For GaBN2 (P3m1), the biaxial strain in the (0001) plane is sought at which the minimum direct gap equals 3.08 eV within a tolerance of 0.01 eV. The calculations are done with PBEsol in Quantum ESPRESSO. Only the settings -0.8, 0, +0.8 and +1.6 % are available for the runs.

The initial calculation at 0 % yields 2.94 eV. The result lies below the target, and one run alone does not indicate the direction of change. A second run at +0.8 % gives 3.02 eV.

A straight line through the last two runs reaches the target at about +1.40 %. The nearest available setting is +1.6 %, which gives 3.08 eV. This lies within the tolerance of the target value, and no further runs are needed.